For FeNiB2 (P2_1/m), the thickness of a film with (010) faces was sought at which the calculated surface energy equals 2.527 J/m² within 0.006 J/m². All runs used MACE-MPA-0 in MACE. At 4.5, 6, 7.5 and 9 Å, and at no other setting, runs could be performed.

The first run, at 7.5 Å, gives 2.572 J/m².
To see which way to move from a value that is too high, the setting is changed to 6 Å, where the result is 2.524 J/m².
Since this is within the tolerance, no further runs are needed, and the search is complete after two runs.